Calculations with LDA in GPAW are made, candidate by candidate, to find which of 9 crystals that contain gallium reaches a minimum direct gap of 1.4 eV within 0.1 eV. Before these calculations, the structures were relaxed with rev-vdW-DF2. Each candidate is listed below with its known mean atomic mass.

| candidate | mean atomic mass (u) |
|---|---|
| GaN (P6_3/mmc) | 42 |
| GaAsP2S6 (P2_1) | 40 |
| GaB3P2N2 (Cm) | 24 |
| GaInO2 (Pna2_1) | 54 |
| GaInSe2 (P-6m2) | 86 |
| GaAsP2Se6 (P2_1) | 68 |
| AlGaB2N4 (P-6m2) | 22 |
| Al3Ga5N8 (Pmm2) | 34 |
| AlGaBN3 (Cmcm) | 25 |

Earlier results for crystals that contain gallium show that those with a higher mean atomic mass mostly have a smaller minimum direct gap. For crystals that contain gallium, this is used to guide the choice. For GaN, the first candidate, a minimum direct gap of 1.9 eV is obtained. A higher mean atomic mass is sought because the last value is too high. The candidate GaAsP2Se6 (68 u) is taken and gives 0.6 eV. A straight line through the last two results puts the target at a mean atomic mass of about 52 u. Of the remaining candidates, GaInO2 comes nearest (54 u) and gives 1.4 eV. This result is close enough to 1.4 eV, and the crystal is taken as the one sought. In total, three runs were made.